GaMo3 (Pm-3n): volume per atom as controlled by strain along [001] under uniaxial stress

Target: a volume per atom of 15.43 Å³ ± 0.01 Å³ for GaMo3 (Pm-3n). The setting varied is strain along [001] under uniaxial stress, and each run is a PBE calculation in VASP 6.6.1. The available settings are limited to -1.5, -0.75, 0, +0.75 and +1.5 %.

A first calculation at 0 % returns 15.31 Å³. The value so far is too low. Since stretching a crystal usually gives it more volume, the next run used +0.75 %, which gave 15.37 Å³. From a linear estimate the target should lie at roughly +1.50 %. The run is made at +1.5 %, the closest available setting, and returns 15.43 Å³. The value is accepted, being within the tolerance, and the search ends.

The following table sets out each of these runs in turn, from first to last.

| strain (%) | volume per atom (Å³) |
|---|---|
| 0 | 15.31 |
| 0.75 | 15.37 |
| 1.5 | 15.43 |